Finding the biaxial strain in the (0001) plane that gives Ga7InP8 (P3m1) a chosen minimum direct gap

What biaxial strain in the (0001) plane gives Ga7InP8 (P3m1) a minimum direct gap of 0.465 eV, within 0.020 eV? LDA calculations in VASP 6.6.1 provide the answer. Calculations are available only at 0, +1, +2 and +3 %.

Starting at 0 %, the value is 0.836 eV. At the first setting, which lies at one end of those available, the value is too high. It follows that the next candidate is +2 %. This run gives 0.591 eV.

The last two runs, joined by a straight line, point to about +3.0 %. At +3 %, the nearest available setting, the value is 0.472 eV. The search therefore ends, since the result is within the tolerance.